In this exercise, the biaxial strain in the (001) plane is varied until the volume per atom of Sr2CuO3 (Immm) equals 14.458 Å³ within 0.020 Å³. The values are calculated with PBEsol using SIESTA 5.4.2. Runs may be carried out at 0, +0.5, +1 and +1.5 %, and at no other settings.

The calculation at 0 %, our starting point, gives 14.211 Å³. Because stretching a crystal usually gives it more volume, a result that is too low tells us on which side of the current setting to look. The next run uses +0.5 % and yields 14.309 Å³.

The change was in the right sense but too small. The next run is therefore made further on, at +1 %, and gives 14.408 Å³. We have moved the right way but have not yet gone far enough. A run at +1.5 % gives 14.510 Å³. The search ends without a suitable setting. The results for +1 % and +1.5 %, which are adjacent settings, lie on either side of 14.458 Å³, yet neither is within the tolerance. Of the two, +1 % comes closest, giving 14.408 Å³. Interpolating linearly between them, one would reach the target at about +1.25 %.